The task is to find, among 16 crystals that contain selenium, a crystal with a bulk modulus of 60.43 GPa within 1.00 GPa. We calculate one candidate after another with Stillinger-Weber, using LAMMPS. Earlier calculations supply the mean nearest-neighbour distance for all candidates, and I list them here.

```
candidate,structure,mean nearest-neighbour distance (Å)
Zn2HgSeS2,Imm2,2.409
Zn7HgSe2S6,Cm,2.376
Cd4Te3Se,Pmm2,2.717
Cd5HgSe3S3,P3m1,2.559
Zn5CdTe5Se,P3m1,2.610
ZnHg4Se5,R3m,2.572
Hg3TeSe2,P6_3mc,2.659
Cd7Te5SeS,Cm,2.687
ZnHgTeSe,Pmm2,2.566
HgCdSe2,P-4m2,2.624
Zn3HgTe2Se2,Cm,2.550
Zn5Te4Se,R3m,2.581
Hg4TeSeS2,Pmm2,2.589
Cd3Te2Se,I-4m2,2.724
Cd3HgTe2Se2,Pmm2,2.697
ZnCdSe2,P-4m2,2.509
```

To choose the next candidate, I rely on earlier results for crystals that contain selenium: those with a larger mean nearest-neighbour distance mostly have a lower bulk modulus.

The first candidate is Hg3TeSe2, and its bulk modulus is 47.43 GPa.

Because the result is too low, we move to a smaller mean nearest-neighbour distance and choose Zn3HgTe2Se2 (2.550 Å). Its result is 65.80 GPa.

A straight line through the last two results places the target at a mean nearest-neighbour distance of about 2.582 Å. Of the remaining candidates, Zn5Te4Se comes closest (2.581 Å), and it gives 60.99 GPa.

The result falls within the tolerance, so this is the crystal the search is after.